The aim of this search is to find the biaxial strain in the (111) plane at which the mean nearest-neighbour distance of CaO (rock salt) reaches 2.370 Å, within 0.002 Å. Each setting is checked by a calculation with PBEsol in VASP. No runs can be made between the listed settings, which are -1.6, -0.8, 0, +0.8 and +1.6 %.

The first run, at 0 %, gives 2.388 Å.
It is known that stretching a crystal usually moves its atoms apart. With the value so far too high, the workflow continues on the side this indicates and calculates -0.8 %, which yields 2.379 Å.
From the last two points, a linear estimate places the target at roughly -1.60 %. The run at -1.6 %, the closest setting on offer, returns 2.370 Å.
Since the result falls inside the tolerance, the search is complete after three runs.

The following table gathers the runs from the preceding steps, kept in the order in which they were made.

```
strain (%)  mean nearest-neighbour distance (Å)
0                                         2.388
-0.8                                      2.379
-1.6                                      2.370
```